Target: an elastic constant C13 of 42 GPa, within 1 GPa, among 9 crystals of space group I-42d that contain tellurium. Each candidate is calculated separately with PET-MAD-S 1.6 in UPET. Earlier calculations give the volume per atom of every candidate, listed below.

```
candidate  volume per atom (Å³)
NaAlTe2                    33.8
Ga2GeTe                    26.4
GaAgTe2                    30.8
ScCuTe2                    30.3
AgInTe2                    34.1
YCuTe2                     33.1
GaCuTe2                    27.4
Cu2TeS                     20.8
TlCuTe2                    31.4
```

Earlier results for crystals of space group I-42d that contain tellurium show that those with a larger volume per atom mostly have a lower elastic constant C13. That guides which candidate to try. Candidate 1 is AgInTe2, with an elastic constant C13 of 36 GPa. Too low. Going to a smaller volume per atom, I picked TlCuTe2 (31.4 Å³), which gives 39 GPa. A linear estimate from the two most recent results suggests a volume per atom of approximately 28.7 Å³. The nearest remaining candidate is GaCuTe2, with 27.4 Å³, which yields 42 GPa. This result fits, so this crystal is the answer and the search ends.